To find the shear strain between [110] and [001] at which Cs2SnPbCl6 (P4/mmm) has a minimum direct gap of 0.94 eV (within 0.01 eV), I did a series of PBEsol runs with GPAW. We can run at 0, +1.8, +3.6 and +5.4 %, but not at anything in between or beyond those.

The first run, at 0 %, gave 1.03 eV. The first run used a setting at one end of the range, and its result was too high. That leaves only the settings on one side, so I tried +3.6 % next, which gave 0.98 eV. Fitting a straight line to the last two runs points to about +6.5 %. The run at +5.4 %, as close to that as the settings allow, gave 0.94 eV. That falls within the tolerance, so no further runs were needed.

All the runs are set out below in chronological order.

| strain (%) | minimum direct gap (eV) |
|---|---|
| 0 | 1.03 |
| 3.6 | 0.98 |
| 5.4 | 0.94 |